Candidates from 9 crystals of space group P3m1 are calculated one by one with WC+SOC in GPAW until one has a band gap of 1.01 eV within 0.06 eV. All crystal structures were relaxed beforehand with r2SCAN.

The mean atomic mass of each candidate is already known:

| candidate | mean atomic mass (u) |
|---|---|
| Si2Ge2SnC | 55 |
| Zn2BeSeS2 | 47 |
| InB2SbP2 | 53 |
| AlB2SbP2 | 39 |
| MgZn2SeS2 | 50 |
| Al2GaInN4 | 37 |
| Al2GaInP4 | 45 |
| Zn2CdSeS2 | 64 |
| Al2GaInSb4 | 91 |

Among crystals of space group P3m1, a higher mean atomic mass has mostly gone with a smaller band gap in earlier results. The choice is guided by this.

The first candidate, Al2GaInSb4, gives 0.00 eV.

This is too low, so a crystal with a lower mean atomic mass follows: Zn2CdSeS2 (64 u), which gives 0.95 eV.

The search therefore ends here, with this crystal as the one sought.